Controlling the mean nearest-neighbour distance of ScNbO4 (P2/c) by strain along [001] under uniaxial stress

At what strain along [001] under uniaxial stress does the mean nearest-neighbour distance of ScNbO4 (P2/c) reach 1.9365 Å within 0.0006 Å? Runs with HISS in the unnamed code settle this. Calculations are available only at -2, -1, 0, +1 and +2 %, so the answer must be chosen from these settings.

The search begins at -2 % with a value of 1.9248 Å.

Because stretching a crystal usually moves its atoms apart, a value that is too low calls for a move to 0 %. That setting gives 1.9304 Å.

A linear estimate places the target at about +2.2 %. At +2 %, the nearest available setting, the result is 1.9367 Å.

The target of 1.9365 Å is thereby reached within the tolerance, after three runs in total.